# Matching a target estimated Vickers hardness within a set of crystals that contain arsenic

In this example we have 10 crystals that contain arsenic and want to find one whose estimated Vickers hardness is 4.46 GPa, within 0.07 GPa. The estimated Vickers hardness is calculated for one candidate at a time, using RPBE in SIESTA 5.4.2.

We can draw on earlier calculations here, since they give the mean nearest-neighbour distance of every candidate. The table that follows summarizes them.

| candidate | structure | mean nearest-neighbour distance (Å) |
|---|---|---|
| Al2SbAs | P-4m2 | 2.5835 |
| GaAs | wurtzite | 2.5305 |
| In2AsP | P3m1 | 2.6493 |
| GaAs | Pa-3 | 2.4897 |
| In2AsP | P-4m2 | 2.6546 |
| In4AsN3 | P-43m | 2.3217 |
| GaAs | zinc blende | 2.5373 |
| In3AsP2 | Imm2 | 2.6333 |
| In4AsP3 | P-43m | 2.6309 |
| In4Sb3As | P-43m | 2.8195 |

To choose among the candidates, we rely on earlier results for crystals that contain arsenic. In those, a larger mean nearest-neighbour distance has mostly been accompanied by a lower estimated Vickers hardness.

We begin with Al2SbAs, whose estimated Vickers hardness comes out as 5.05 GPa.

Since the result is too high, the next candidate should have a larger mean nearest-neighbour distance. In2AsP (P-4m2), at 2.6546 Å, gives 4.05 GPa.

From a linear estimate based on the last two results, the target lies at a mean nearest-neighbour distance of about 2.6254 Å. Among those left, In4AsP3 is nearest (2.6309 Å) and gives 4.42 GPa.

So this is the crystal we were looking for, with a result close enough to 4.46 GPa. The search took three runs.